At which pressure does the lattice parameter b of ZrTaNb4N6 (C2/m) reach 3.0950 Å, within 0.0010 Å? PBEsol calculations in VASP 6.6.1 answer this. Calculations are limited to the settings 0, 2.5, 5 and 7.5 GPa.

The first run, at 0 GPa, gives 3.1132 Å. The current result is too high. Because pressure usually shortens the lattice parameters, the step goes to 2.5 GPa. It gives 3.1051 Å.

From a straight line through the last two points, the target lies at about 5.6 GPa. At 5 GPa, the nearest available setting, the run gives 3.0982 Å. The change helped but was not enough. At 7.5 GPa, further along, the result is 3.0911 Å. The search ends without a match. 5 GPa and 7.5 GPa are adjacent settings whose results bracket 3.0950 Å, but neither is within the tolerance. Closest: 5 GPa, giving 3.0982 Å. A straight line between the two reaches the target near 6.1 GPa.